This brief looks among 13 crystals of the CsCl type for one with a density of 6.449 g/cm³, with a tolerance of 0.300 g/cm³. Runs use r2SCAN in GPAW, one candidate at a time. The table shows the mean atomic mass, which is known for all candidates.

| candidate | mean atomic mass (u) |
|---|---|
| TiMo | 72 |
| TiNi | 53 |
| CuPt | 129 |
| AlRu | 64 |
| NiSn | 89 |
| CoMo | 77 |
| FeCo | 57 |
| HfZn | 122 |
| CdCu | 88 |
| MgPd | 65 |
| GeSb | 97 |
| AuMo | 146 |
| TiW | 116 |

I rely on a trend from earlier results for crystals of the CsCl type: those whose mean atomic mass is higher mostly have a density that is higher.

1. The first candidate is GeSb, and its density comes out as 7.149 g/cm³.
2. The result is above the target. Next is NiSn, whose mean atomic mass is lower at 89 u. It gives 9.297 g/cm³.
3. Contrary to the rule of thumb, the result for NiSn drifted away from the target. The mean atomic mass is not the only factor. As the value is too high, the search moved to a lower mean atomic mass, choosing FeCo (57 u). The calculation gave 8.289 g/cm³.
4. Above the target, so the next candidate should have a lower mean atomic mass. TiNi, at 53 u, gives 6.630 g/cm³.

The result is close enough to 6.449 g/cm³. I take this crystal as the answer.